This memo tracks a search through 15 crystals that contain selenium for a maximum zone-centre phonon frequency without LO shift of 200 cm⁻¹, within 10 cm⁻¹. Each candidate is run separately with SevenNet-0 in SevenNet 0.13.0.

From earlier calculations, the candidates have the following values of bulk modulus:

```
candidate,bulk modulus (GPa)
Mg3Se2S (P3m1),48
Zr2SeN (R-3m),155
LiAlSe2 (R3m),32
ZnCd4Te4Se (R3m),36
Zn2SeS (P3m1),63
Sr6SeCN2 (P4/mmm),43
Mg2Hg3SeS4 (R3m),47
NbSeO (Cmmm),128
MgZn5Cd2Se8 (P3m1),51
Ni3SeO6 (R3),153
Mg5Se2S3 (Cm),50
TiPbSeO2 (P4/mmm),117
Zn2TeSe (P3m1),46
Cd2PbTe2Se (Imm2),33
Mg2Cd2TeSe3 (P3m1),42
```

Earlier work on crystals that contain selenium gives a useful rule of thumb: higher bulk modulus, mostly higher maximum zone-centre phonon frequency without LO shift. That is what steers the next pick.

The first candidate is NbSeO, and its maximum zone-centre phonon frequency without LO shift comes out at 466 cm⁻¹. Too high. Next is ZnCd4Te4Se, whose bulk modulus is lower at 36 GPa, and it gives 165 cm⁻¹. From the last two runs, a linear estimate suggests a bulk modulus near 47 GPa. Mg2Hg3SeS4 is closest among the rest at 47 GPa, and it comes out at 317 cm⁻¹. Linear estimate from the last two results: a bulk modulus of about 39 GPa. Among the candidates left, Mg2Cd2TeSe3 is closest (42 GPa) and gives 283 cm⁻¹. No hit this time. With a target of 200 cm⁻¹ and the rule we searched by, the bulk modulus we need lies between 36 GPa and 42 GPa, and none of the untried candidates falls inside it. This is after four runs. The closest value on record is ZnCd4Te4Se's, 165 cm⁻¹.